To locate the share of Te replaced by S that brings the lattice parameter a of HgTe (zinc blende) to 5.91 Å (tolerance 0.03 Å), we carried out a series of LDA calculations with GPAW 26.7.0. Calculations are available only at the following settings: 0, 25, 50, 75 and 100 %.

The search started at 75 % with a result of 5.98 Å. The result is too high. Because one run does not reveal the trend, a further calculation at 100 % was carried out, giving 5.82 Å. Neither 75 % nor 100 %, although adjacent and bracketing the target of 5.91 Å, yields a result within the tolerance. The closest is obtained with 75 %, at 5.98 Å. A linear estimate between the two results gives about 86 % for the point at which the target would be met.